BP (zinc blende): strain along [111] under uniaxial stress required for a given mean nearest-neighbour distance

Task: find the strain along [111] under uniaxial stress at which the mean nearest-neighbour distance of BP (zinc blende) reaches 1.9346 Å, within 0.0009 Å. Calculations use LDA in VASP. The search is confined to -1, 0, +1 and +2 %, since runs are possible at these settings only.

A first run at 0 % gives a value of 1.9479 Å. Status: the value is too high. It is known that stretching a crystal usually moves its atoms apart. Setting -1 % lies on the side this indicates, and its result is 1.9340 Å. The search ends here, since the result is close enough to the target. Total: two runs. From the runs, the setting for exactly 1.9346 Å is estimated by interpolation at about -0.96 %.